Searching crystals that contain chlorine for a chosen effective hole mass

Our task is to find a crystal. It should have an effective hole mass of 1.2 mₑ, within 0.1 mₑ. The candidates are 13 crystals that contain chlorine, and we calculate them one by one with AM05 in SIESTA 5.4.2. Earlier calculations give the band gap of each candidate. The table below lists these values.

<table>
<tr><th>candidate</th><th>structure</th><th>band gap (eV)</th></tr>
<tr><td>Ca3BiCl3</td><td>Pm-3m</td><td>1.82</td></tr>
<tr><td>CsSnBr2Cl</td><td>Pmmm</td><td>1.86</td></tr>
<tr><td>K4ICl3</td><td>Pm-3m</td><td>4.75</td></tr>
<tr><td>K4I3Cl</td><td>Pm-3m</td><td>4.26</td></tr>
<tr><td>CsClO3</td><td>R3m</td><td>4.95</td></tr>
<tr><td>K2BrCl</td><td>R-3m</td><td>4.65</td></tr>
<tr><td>RbZn2BCl2O3</td><td>R32</td><td>4.20</td></tr>
<tr><td>Cu2AgTeS3Cl</td><td>Cm</td><td>0.83</td></tr>
<tr><td>Mg4PNCl2</td><td>I-4m2</td><td>1.49</td></tr>
<tr><td>Ca3PCl3</td><td>Pm-3m</td><td>1.77</td></tr>
<tr><td>CuAg2TeS3Cl</td><td>Cm</td><td>0.98</td></tr>
<tr><td>Rb2TeCl6</td><td>Fm-3m</td><td>2.49</td></tr>
<tr><td>BaBi2Cl8</td><td>C2/m</td><td>2.44</td></tr>
</table>

The band gap is a good guide here. For crystals that contain chlorine, earlier results show that a larger band gap mostly means a larger effective hole mass. We choose candidates with this in mind.

The search starts at Mg4PNCl2. There the effective hole mass is 0.9 mₑ. The result is below what we want. We turn to Ca3BiCl3, which has a larger band gap of 1.82 eV. Its calculation gives 0.3 mₑ. Here the rule of thumb fails. Ca3BiCl3 moved us away from the target. The band gap does not explain everything. We continue. Since the value is too low, we choose K4I3Cl, which has a larger band gap of 4.26 eV. The calculation yields 1.2 mₑ. So this crystal matches the target of 1.2 mₑ. We can stop the search now.